Search among films that contain sodium for a given surface energy

Target: a surface energy of 0.80 J/m², within 0.02 J/m², among 10 films that contain sodium. Each candidate is calculated in turn with SevenNet-l3i5 in SevenNet 0.13.0.

Known mean nearest-neighbour distance of the candidates, from previous calculations:

| candidate | crystal structure | film | mean nearest-neighbour distance (Å) |
|---|---|---|---|
| NaYS2(11-20) | R-3m | 7.9 Å | 2.6693 |
| NaMgF3(100) | Pnma | 11.0 Å | 2.0334 |
| NaFeAs(100) | P4/nmm | 9.8 Å | 2.5164 |
| NaBiO2(001) | C2/c | 7.2 Å | 2.2197 |
| Na3LiS4(11-20) | P-6m2 | 8.6 Å | 2.4267 |
| NaBi(101) | P4/mmm | 11.3 Å | 3.2623 |
| NaCuSe(100) | P4/nmm | 4.0 Å | 2.5562 |
| Na2GaCoO4(010) | C2/m | 7.3 Å | 2.0128 |
| NaCrSe2(11-20) | R-3m | 7.4 Å | 2.5708 |
| Na4SeS(101) | P4/mmm | 11.5 Å | 2.8792 |

Previous results for films that contain sodium indicate that a larger mean nearest-neighbour distance mostly comes with a lower surface energy. Candidates were chosen with this in mind. First candidate: NaMgF3(100). Result: 0.61 J/m². To bring the result up, Na2GaCoO4(010) is calculated next, with a smaller mean nearest-neighbour distance of 2.0128 Å. It gives 0.79 J/m². This crystal meets the target. The search was completed in two runs.